### A search over the pressure for a wanted density of AlNi (CsCl type)

Target: a density of 5.929 g/cm³ for AlNi (CsCl type), within 0.010 g/cm³, reached by adjusting the pressure. Method: MACE-MPA-0, in MACE. Within this protocol, a run can be made at each of 0, 1.5, 3 and 6 GPa, and at no setting outside this list.

Run 1 is made at 6 GPa. It gives 6.121 g/cm³. The present result is too high, and pressure raises the density. This points to 3 GPa as the next setting. There the value comes out at 6.027 g/cm³. Assuming a straight-line dependence through the last two runs, the target would be met at about -0.1 GPa. At 0 GPa, the nearest available setting, the result is 5.927 g/cm³. The deviation from the target is now within the tolerance. The search therefore ends after three runs.